## Screen of crystals of space group I-4m2 by shear modulus

Using PET-OMAD-S in UPET, the shear modulus is calculated candidate by candidate until one of the 13 crystals of space group I-4m2 comes within 2.0 GPa of 28.7 GPa.

Each candidate's mean nearest-neighbour distance comes from earlier calculations and is shown in the following table.

```
candidate  mean nearest-neighbour distance (Å)
Y2AsPO8                                   1.75
LuYV2O8                                   1.80
Mg5TeSe4                                  2.60
KLiMgTe2                                  2.99
NbWO4                                     1.99
KLiHgTe2                                  3.03
Al2InAsP2                                 2.42
Al3SbAs2                                  2.51
KLiCdTe2                                  3.02
Sc2SnTe4                                  2.88
KLiZnTe2                                  2.90
AlIn2AsP2                                 2.48
Al5As2P3                                  2.40
```

Among crystals of space group I-4m2, a larger mean nearest-neighbour distance has mostly gone with a lower shear modulus in earlier results, and the search uses this as a guide. The first candidate is Y2AsPO8, and its shear modulus comes out as 58.7 GPa. Too high. The search turns to Al5As2P3, whose mean nearest-neighbour distance of 2.40 Å is larger, and finds 39.9 GPa. Drawing a straight line through the last two points, the target lies near a mean nearest-neighbour distance of 2.79 Å. The closest candidate left is Sc2SnTe4, at 2.88 Å, with a result of 27.4 GPa. That makes it the crystal sought, and the search stops after three runs.